To identify the share of As replaced by Sb giving a density of 4.40 g/cm³ (tolerance 0.01 g/cm³) for AlInAsP (Pm), we performed PBEsol calculations in VASP at several settings. Runs are available at 0, 25, 50, 75 and 100 % and at no other settings.

The first run, at 0 %, gives 4.27 g/cm³. Since the first run was made at an extreme setting and the value obtained was too low, the remaining settings all lie on one side. Of these, 50 % is the next, and it gives 4.40 g/cm³. With the target of 4.40 g/cm³ now matched within the tolerance, the search ends after two runs.